## How the share of Sr replaced by Pb was adjusted to set the density of SrTe (rock salt)

We searched for the share of Sr replaced by Pb at which SrTe (rock salt) had a density of 8.4 g/cm³, allowing a deviation of 0.2 g/cm³. All runs used PBEsol in VASP. We restricted ourselves to 0, 25, 50, 75 and 100 %, because no calculations could be carried out at any other setting.

We began with a run at 75 %, which gave 7.4 g/cm³. The value was below the target, but a single run did not show the direction to move in. We tried 25 % next and got 5.7 g/cm³.

The change went against us, so we tried 100 % on the opposite side. It gave 8.3 g/cm³. That result fell within the tolerance of the target, and we ended the search after three runs.